We search 16 films with (100) faces for one whose ionisation energy equals 5.325 eV within 0.200 eV. Each candidate requires a calculation with PBEsol, carried out in Quantum ESPRESSO.

Earlier calculations give the mean nearest-neighbour distance for each candidate, as shown below.

```
candidate         crystal structure    film  mean nearest-neighbour distance (Å)
MnSeO3(100)                    Pnma   9.0 Å                                1.809
BaSrZr2O6(100)                I-42m  11.6 Å                                2.137
ZrTiO4(100)                    C2/m  12.1 Å                                1.911
Ga3AsP2(100)                  I-4m2   5.8 Å                                2.363
Sc2GeTe2Se2(100)               Imm2   8.4 Å                                2.656
KLaC2O6(100)                 Pmn2_1  10.2 Å                                1.526
Sc2O3(100)                     C2/m  16.9 Å                                2.031
Li2CdSiO4(100)                 C2/m   9.6 Å                                1.881
TiSiO4(100)                    C2/m   4.4 Å                                1.790
In2O3(100)                     Pbcn   4.0 Å                                2.096
ZnCd4Se2S3(100)                Imm2   8.2 Å                                2.430
WO3(100)                     P4/ncc   5.3 Å                                1.758
NaCuSe(100)                  P4/nmm   4.0 Å                                2.500
GaInO3(100)                    C2/m   6.4 Å                                1.914
LaYV2O8(100)                  I-4m2   3.6 Å                                1.808
Ba2Sr2P2O(100)               I4/mmm   9.6 Å                                2.750
```

Earlier results for films with (100) faces show that those with a larger mean nearest-neighbour distance mostly have a lower ionisation energy. This guides the choice of the next candidate. We begin with ZrTiO4(100), which gives 7.388 eV. This is too high, so a crystal with a larger mean nearest-neighbour distance is chosen next: Ga3AsP2(100), with a mean nearest-neighbour distance of 2.363 Å. It gives 5.193 eV. This agrees with the target of 5.325 eV within the tolerance, which identifies the crystal sought after two runs.